# A target ionisation energy among films that contain indium

The runs below search 10 films that contain indium for one with an ionisation energy of 4.91 eV, within 0.04 eV. Candidates are taken in turn, and each is calculated with PBE in CP2K.

For each candidate, the mean nearest-neighbour distance is already available from earlier calculations and is collected in the table that follows.

```
candidate	crystal structure	film	mean nearest-neighbour distance (Å)
GaInAsP(11-20)	P3m1	8.1 Å	2.4615
InSb(110)	zinc blende	9.3 Å	2.8679
In2BN3(110)	–	11 Å, B at the surface	1.8635
InBP2(11-20)	R3m	5.4 Å	2.0900
GaIn2N3(110)	–	11 Å, Ga at the surface	2.0590
In3Sb2As(010)	Imm2	6.8 Å	2.7695
In2SbP(110)	–	9 Å, P at the surface	2.6820
GaInAs2(11-20)	R3m	4.2 Å	2.4960
InAs(110)	zinc blende	8.7 Å	2.6665
InN(10-10)	wurtzite	9.2 Å	2.1295
```

Among films that contain indium, earlier results indicate that a larger mean nearest-neighbour distance mostly goes with a lower ionisation energy, so the search was steered by the mean nearest-neighbour distance of each candidate.

The search begins with InSb(110), and the calculation gives 4.57 eV. Being below the target, this calls for a smaller mean nearest-neighbour distance. The next candidate is therefore InAs(110), whose mean nearest-neighbour distance of 2.6665 Å leads to 4.89 eV. With this the search ended, since this crystal meets the target of 4.91 eV, after two runs in total.